Which pressure gives Al2Cu (antifluorite) a density of 4.8 g/cm³, within 0.1 g/cm³, is determined here by calculations with PBEsol in Quantum ESPRESSO 7.5. Runs could be performed at 0, 5, 10 and 20 GPa and at no other settings.

Starting at 0 GPa, the value obtained is 4.2 g/cm³. The value so far was too low. Since pressure raises the density, the next run moved to 5 GPa, which gave 4.4 g/cm³.

The direction was right, the distance not. At 10 GPa, further along, the value is 4.5 g/cm³. A straight line through the last two runs reaches the target at about 25.0 GPa. The nearest available setting is 20 GPa, which gives 4.8 g/cm³. That result is within the tolerance, and no further runs were needed.